Calculations with PBE in Quantum ESPRESSO 7.5 are made one candidate at a time to find which of 9 crystals that contain tungsten has a mean nearest-neighbour distance of 1.9337 Å, within 0.0300 Å.

For every candidate, the mean atomic mass is known in advance, as listed here.

| candidate | structure | mean atomic mass (u) |
|---|---|---|
| CrWN2 | P-6m2 | 65.96 |
| TiNi3Ir3W | Pmm2 | 123.06 |
| Ti3WO8 | C222 | 37.95 |
| WN | wurtzite | 98.92 |
| PtWO4 | P2/c | 73.82 |
| NbWMo2 | Heusler | 117.16 |
| W3SiGe5 | Fmm2 | 104.75 |
| Al5CuWMo | P4/mmm | 59.78 |
| ZrWO5 | I4mm | 50.72 |

The choice of candidates follows a trend seen in earlier results for crystals that contain tungsten, where a higher mean atomic mass mostly goes with a larger mean nearest-neighbour distance. The calculation for NbWMo2, chosen first, gives a mean nearest-neighbour distance of 2.7681 Å. The value lies above the target, so Al5CuWMo, whose mean atomic mass is lower at 59.78 u, is calculated next. It gives 2.6696 Å. With the result too high, the search turns to a lower mean atomic mass. Ti3WO8, with 37.95 u, gives 1.9557 Å. This lies inside the tolerance, which identifies this crystal as the one sought.